We now ask at which pressure the density of Hf3Mo3C2N4 (P-3m1) reaches 11.556 g/cm³, to within 0.040 g/cm³, and we answer this with calculations using PBEsol in the unnamed plane-wave code. The only settings at which we can run the calculation are 0, 5, 10 and 20 GPa.

At 20 GPa, the first calculation gives a value of 11.924 g/cm³. To correct a value that is too high, we use the fact that pressure raises the density. It points to 10 GPa as the next setting, for which we find 11.578 g/cm³. Since this is within the tolerance of the target, the search ends at this point.